Which of 11 crystals that contain lead has a minimum direct gap of 4.012 eV, within 0.100 eV? The candidates are calculated one by one with SCAN in VASP. The calculations were performed on structures relaxed beforehand with r2SCAN. For all candidates, the mean atomic mass is available beforehand. The values are as follows.

```
candidate,structure,mean atomic mass (u)
SiGePbO6,P2,45
Zr2SnPb3O9,Cm,71
MgCdPb2P4,I-4,84
ZrSnPb2O6,R3m,72
Zn2PbTe2Se,Cm,112
Li2PbF6,P321,37
PbSe,rock salt,143
Nb2SnPb3O9,Cm,71
Ag2SnPbO4,P-6m2,76
Sr2TiPbO6,P4/mmm,53
CaSn2PbO6,I-42m,58
```

For crystals that contain lead, earlier results indicate that the minimum direct gap is mostly smaller where the mean atomic mass is higher. The choice of the next candidate follows this.

The first crystal calculated is SiGePbO6, with the result 2.112 eV. Since the value is too low, a candidate with a lower mean atomic mass follows, namely Li2PbF6 with 37 u. The calculation gives 4.039 eV. The result matches the target of 4.012 eV, so this is the crystal that was looked for.